Task: pick out, from 10 crystals of space group R3c, one with a minimum direct gap of 2.882 eV (within 0.100 eV). The minimum direct gap comes from PBE runs in Quantum ESPRESSO, one crystal per run. Before these calculations, each crystal structure had been relaxed with PBEsol. The known values of mean atomic mass for the candidates are as follows.

| candidate | mean atomic mass (u) |
|---|---|
| AlInO3 | 38 |
| ScGaO3 | 33 |
| LaWN3 | 73 |
| ScAlO3 | 24 |
| NaTaO3 | 50 |
| LiTaO3 | 47 |
| InBiC3N6 | 40 |
| ZnSiO3 | 28 |
| ScInO3 | 42 |
| NaBiO3 | 56 |

Earlier results for crystals of space group R3c show a pattern. Those with a higher mean atomic mass mostly have a smaller minimum direct gap. This guides our choice.

First up is LaWN3, with a result of 1.236 eV.

Too low. The next candidate should have a lower mean atomic mass. We take NaTaO3 (50 u), which gives 2.907 eV.

This is the crystal we were looking for.